Searching crystals of space group P3m1 that contain platinum for a wanted density of states near the Fermi level

We search 12 crystals of space group P3m1 that contain platinum for a density of states near the Fermi level of 0.523 states/eV per atom, allowing 0.020 states/eV per atom either way. One candidate at a time, the density of states near the Fermi level is calculated with r2SCAN in VASP. The crystal structures had been relaxed beforehand with PBEsol.

The table below lists the mean atomic mass of each candidate, which is already known.

```
candidate    mean atomic mass (u)
CoNiPt2                     126.9
NiPtGe3                      94.3
Co3PdPt2                    112.2
FeNiPt                      103.2
CoPtRuSi6                    58.2
Co5CuPt2                     93.5
MnNiPt                      102.9
Mn3Ni2PtSb3                  93.6
Al4Ni3Cu2Pt                  60.6
NiCuPt                      105.8
CoNiPtSi6                    53.5
CoCuPt                      105.9
```

Earlier results show that, for crystals of space group P3m1 that contain platinum, the density of states near the Fermi level is mostly higher where the mean atomic mass is higher. This is the rule we use to pick candidates.

First up is CoPtRuSi6. Its density of states near the Fermi level is 0.331 states/eV per atom. The result is below the target. We therefore move to a higher mean atomic mass and try Al4Ni3Cu2Pt (60.6 u), which gives 0.495 states/eV per atom. The value lies below the target, so we turn to Mn3Ni2PtSb3, whose mean atomic mass of 93.6 u is higher. It comes out at 0.270 states/eV per atom. With Mn3Ni2PtSb3 we ended up further from the target, contrary to the rule of thumb. Clearly mean atomic mass does not decide everything, and we continue. We are too low, which points to a crystal with a higher mean atomic mass. With 112.2 u, Co3PdPt2 fits, and it gives 0.830 states/eV per atom. A linear estimate from the last two results suggests a mean atomic mass of roughly 102.0 u. MnNiPt, with 102.9 u, is the nearest candidate left, and its result is 0.531 states/eV per atom. This crystal matches the target of 0.523 states/eV per atom, so the search ends after five runs.